### Finding the pressure at which HfN (rock salt) reaches a target Fermi velocity

This search varies the pressure for HfN (rock salt) until its Fermi velocity comes within 0.020 ×10⁵ m/s of 11.199 ×10⁵ m/s. Each run uses LDA in FLEUR. These calculations use structures relaxed earlier with PBEsol. Runs are possible only at 0, 3, 6 and 12 GPa.

We start at 12 GPa and get 11.490 ×10⁵ m/s. The first run uses the setting at one end of the range and gives a value that is too high. Only settings on one side remain, so 3 GPa comes next. It gives 11.212 ×10⁵ m/s. The value falls within the tolerance. No further run is needed.